### Tuning the volume per atom of Sr3Ge2As4 (P2_1/c) by varying the biaxial strain in the (001) plane

To find the biaxial strain in the (001) plane at which Sr3Ge2As4 (P2_1/c) has a volume per atom of 27.004 Å³ (within 0.060 Å³), I ran PBEsol calculations in VASP 6.6.1. Calculations can only be done at -2, -1, 0, +1 and +2 %.

At +2 %, the first calculation gives 27.471 Å³. So far the value is too high. The next setting follows from the fact that stretching a crystal usually gives it more volume, which points to 0 %. Its result is 26.867 Å³.

Since the results at 0 % and +2 % bracket the target, I ran +1 % next, which lies between them. It gives 27.171 Å³. There is no setting between 0 % and +1 %, and the target of 27.004 Å³ sits between their results without either being within the tolerance. The closest is 0 %, giving 26.867 Å³. A linear estimate for the target is about +0.5 %.